At which pressure does the density of AlGe2SbTe5 (P3m1) reach 6.25 g/cm³, within 0.01 g/cm³? We answer this with rev-vdW-DF2 calculations in VASP 6.6.1. Runs can be carried out at 0, 0.5, 1 and 1.5 GPa but not in between or beyond these settings.

Our first run is at 0 GPa and gives 6.04 g/cm³. It is well established that pressure raises the density. With the current value too low, the sensible next choice is 0.5 GPa, and it yields 6.12 g/cm³. A linear estimate from the last two results puts the target near 1.31 GPa. We therefore run at 1.5 GPa, the closest available setting, and obtain 6.25 g/cm³. This is close enough to the target of 6.25 g/cm³, within the tolerance, and the search ends after three runs.